# Target density for CoNiSiGe (P4mm): search over biaxial strain in the (100) plane

At which biaxial strain in the (100) plane does the density of CoNiSiGe (P4mm) come to 7.661 g/cm³, within 0.008 g/cm³? Calculations with PBEsol in GPAW 26.7.0 are used to answer this. Runs can be performed at -3, -1.5, 0, +1.5 and +3 %, and at no other setting.

The first run, at 0 %, gives 7.621 g/cm³. It is known that stretching a crystal usually lowers its density. As the value was too low, the search moved to −3 %, and the result was 7.710 g/cm³. The linear estimate from the last two runs is about −1.3 %. The run is made at −1.5 %, the nearest available setting, and gives 7.663 g/cm³. The result agrees with the target of 7.661 g/cm³ within the tolerance, so no further runs were made.